## Finding the strain along [001] under uniaxial stress that gives SiO2 (rutile) a wanted band gap

We want to find the strain along [001] under uniaxial stress at which SiO2 (rutile) attains a band gap of 5.00 eV, to within 0.02 eV. This is done with a series of calculations using LDA in Quantum ESPRESSO. It should be kept in mind that the geometries come from a prior relaxation with PBEsol. The settings available for the runs are limited to 0, +1, +2 and +3 %.

Starting at 0 %, we obtain 5.38 eV. An extreme setting was used for the first run, and the value it produced is too high. This leaves settings on one side only, and the natural next step is +2 %. That run gives 5.12 eV. From the last two points, a straight line hits the target at about +2.9 %. Running at +3 %, as close as the settings allow, yields 5.00 eV. Since this is within the tolerance, no further runs are needed, and the search ends after three runs.